The aim of this series of runs is to find the strain along [010] under uniaxial stress at which the volume per atom of Si2GeSnO8 (P2/m) reaches 9.612 Å³, within 0.005 Å³. Each run is a SevenNet-0 calculation in SevenNet 0.13.0. Calculations in this data set can be run only at 0, +1, +2 and +3 %, and no intermediate settings are available.

The search begins at 0 %, where the result is 9.552 Å³.

The value so far was too low, and since stretching a crystal usually gives it more volume, the search moved to +1 %, which gave 9.582 Å³.

A straight line through the last two runs reaches the target at about +2.0 %. The nearest available setting is +2 %, and the run there gives 9.613 Å³.

This is within the tolerance of the target, so the search ended here after three runs.